Density of states near the Fermi level across crystals that contain ruthenium

Question: which of 13 crystals that contain ruthenium has a density of states near the Fermi level of 0.370 states/eV per atom, within 0.010 states/eV per atom? We calculate the density of states near the Fermi level one candidate at a time, using HSE06 in the unnamed code. Earlier calculations cover the mean nearest-neighbour distance of each candidate. The values are collected in this table.

| candidate | structure | mean nearest-neighbour distance (Å) |
|---|---|---|
| Al3Ni2Ru | P4/mmm | 2.502 |
| Ba2LiRuO6 | Fm-3m | 2.090 |
| V5Ru | Cmmm | 2.514 |
| TiRu2MoN4 | P3m1 | 2.025 |
| Al3NiCuRu | Amm2 | 2.444 |
| RuGe | C2/m | 2.487 |
| TaRuGe | P-6m2 | 2.589 |
| Nb3Ru | Fm-3m | 2.771 |
| Cu2Ru | CdI2 type | 2.580 |
| CuRuMo2 | Cmmm | 2.668 |
| RuMo2 | I4/mmm | 2.651 |
| TaRu | Cmmm | 2.691 |
| PtRu2 | Immm | 2.615 |

Earlier results for crystals that contain ruthenium show a trend. Those with a larger mean nearest-neighbour distance mostly have a higher density of states near the Fermi level. We use this to guide the choice.

First up is PtRu2, with a density of states near the Fermi level of 0.575 states/eV per atom.

Too high. We move to a smaller mean nearest-neighbour distance and try Al3NiCuRu (2.444 Å). The result is 0.371 states/eV per atom.

This crystal meets the target of 0.370 states/eV per atom within the tolerance. We stop here, after two runs.